# Finding the strain along [1-100] under uniaxial stress that gives TiMoCN (P3m1) a chosen transverse strain

At which strain along [1-100] under uniaxial stress does the transverse strain of TiMoCN (P3m1) reach -0.296 %, within 0.030 %? Calculations with CHGNet 0.3.0 in the chgnet package answer this. The possible settings are -1, -0.5, +0.5 and +1 %. Values between them were not calculated.

The first run, at -1 %, gives 0.363 %.

The result so far was too high. Since a crystal that is stretched in one direction usually shrinks across it, the next run used +0.5 %. It gave -0.172 %.

A linear estimate from the last two runs puts the target near +0.85 %. The closest setting is +1 %, which gives -0.283 %.

The result lies within the tolerance. No further runs were needed.